We want to find which of 9 crystals of two elements has a longitudinal speed of sound of 6.358 km/s, within 0.100 km/s. We calculate the longitudinal speed of sound for one candidate at a time with HSE06 in the unnamed plane-wave code.

Each candidate's volume per atom is known from earlier calculations. The values are as follows.

<table>
<tr><th>candidate</th><th>structure</th><th>volume per atom (Å³)</th></tr>
<tr><td>Co3Pt</td><td>Cu3Au type</td><td>12.73</td></tr>
<tr><td>Pt3Re</td><td>I4/mmm</td><td>14.76</td></tr>
<tr><td>V2Ga</td><td>I4/mmm</td><td>13.62</td></tr>
<tr><td>Ni2Mo</td><td>Immm</td><td>11.88</td></tr>
<tr><td>NbGe2</td><td>I4/mmm</td><td>16.07</td></tr>
<tr><td>AuSn</td><td>NiAs type</td><td>23.01</td></tr>
<tr><td>Ta3Ir</td><td>Pm-3n</td><td>16.91</td></tr>
<tr><td>AlN</td><td>zinc blende</td><td>10.40</td></tr>
<tr><td>VMo3</td><td>Fm-3m</td><td>14.76</td></tr>
</table>

For crystals of two elements, earlier results link a larger volume per atom to a lower longitudinal speed of sound in most cases, and this guides the choice. We start with Co3Pt, whose longitudinal speed of sound comes out at 4.253 km/s. Because the result is too low, we move to a smaller volume per atom and choose AlN (10.40 Å³). Its result is 10.852 km/s. We fit a straight line to the last two results and obtain a volume per atom of about 11.99 Å³ for the target. The closest remaining candidate, Ni2Mo with 11.88 Å³, gives 6.387 km/s. We reach the target with Ni2Mo, which gives 6.387 km/s, after three runs in total.